At what strain along [0001] under uniaxial stress does the uniaxial stress of Ru4Si3Ge (R3) come to -3.92 GPa, within 0.70 GPa? I answered this with PET-OMat-S calculations in UPET 0.3.1. Only a fixed set of settings was available for the calculations, namely -2.4, -1.2, +1.2 and +2.4 %, so the answer has to be one of these.

The first run, at +1.2 %, gives 3.19 GPa.

It is known that more stretching needs more tensile stress. As the result up to this point was too high, this pointed towards -2.4 %, which gave -7.19 GPa.

A linear estimate based on the last two runs gives about -1.3 %. The nearest available setting is -1.2 %, and there the result is -3.55 GPa.

This lies close enough to the target of -3.92 GPa, and the search was therefore stopped after three runs.

For reference, every run is summarised in the following table in the order it was performed.

| strain (%) | uniaxial stress (GPa) |
|---|---|
| 1.2 | 3.19 |
| -2.4 | -7.19 |
| -1.2 | -3.55 |